PBEsol calculations in SIESTA, done one candidate at a time, are used to find which of 11 crystals that contain phosphorus has a density within 0.2 g/cm³ of 4.8 g/cm³. For all candidates, the mean atomic mass is known in advance:

\begin{tabular}{lrr}
\hline
candidate & structure & mean atomic mass (u) \\
\hline
Li3P & P6\_3/mmc & 12.9 \\
Ni2AsP & C2/m & 55.8 \\
LiCu4As2P & P4/mmm & 55.2 \\
Mg2MoP2F & P-6m2 & 37.6 \\
AlGa3P4 & Cm & 45.0 \\
ZnSnSbP & Pmm2 & 84.2 \\
La2PN & P4/nmm & 80.7 \\
Zn3AsP & Cmme & 60.4 \\
Al2GaAs2P & P3m1 & 50.8 \\
AlIn6As2P5 & I4mm & 72.9 \\
K2NaP & P6\_3mc & 33.0 \\
\hline
\end{tabular}

The choice is guided by earlier results for crystals that contain phosphorus, in which a higher mean atomic mass mostly goes with a higher density.

The search begins with Zn3AsP, for which the density is 5.2 g/cm³. This is too high, so we move to a crystal with a lower mean atomic mass: LiCu4As2P, with 55.2 u. It gives 4.8 g/cm³. So LiCu4As2P is the crystal we were looking for, with a result of 4.8 g/cm³.